The question is which of 16 crystals of space group Cc has a volume per atom of 28.0 Å³, within 0.6 Å³. The volume per atom is calculated for one candidate at a time with r2SCAN in the unnamed plane-wave code.

Each candidate's mean atomic mass is already available and appears in the table below.

| candidate | mean atomic mass (u) |
|---|---|
| Ag2HgSnTe3S | 118.7 |
| MgZnSeS | 50.2 |
| TiGeN2O | 32.9 |
| GaCuTeS | 73.2 |
| Cu2GeSe3 | 72.8 |
| Li2GeS3 | 30.4 |
| ZrSiN2O | 32.7 |
| Mg2CdS3 | 42.9 |
| In3AsP2 | 80.2 |
| MgCd2Se3 | 81.0 |
| Cs3La3Si2Br4 | 99.3 |
| Mg2CdSe3 | 66.3 |
| Ga3AsP2 | 57.7 |
| YScAlN3 | 33.8 |
| GaIn2AsP2 | 72.7 |
| Cd3Se2S | 87.9 |

Among crystals of space group Cc, the mean atomic mass and the volume per atom have mostly risen together in earlier results: where the mean atomic mass is higher, the volume per atom is usually larger. The search uses this as a guide. Cs3La3Si2Br4 is calculated first and gives 41.3 Å³. Too high, so I pick MgZnSeS, whose mean atomic mass is lower at 50.2 u. Its result is 22.7 Å³. A straight line through the last two results puts the target at a mean atomic mass of about 64.2 u. Of those left, Mg2CdSe3 comes nearest (66.3 u). It gives 27.1 Å³. A linear estimate from the last two results gives a mean atomic mass of about 69.6 u. The closest remaining candidate is GaIn2AsP2 (72.7 u). Its result is 24.6 Å³. The result for GaIn2AsP2 goes against the guide, so mean atomic mass cannot be the only factor. The search continues from here. Since the value is too low, a higher mean atomic mass is needed. Cd3Se2S has 87.9 u and gives 27.6 Å³. With this, the crystal that meets the target of 28.0 Å³ is found, and the search ends.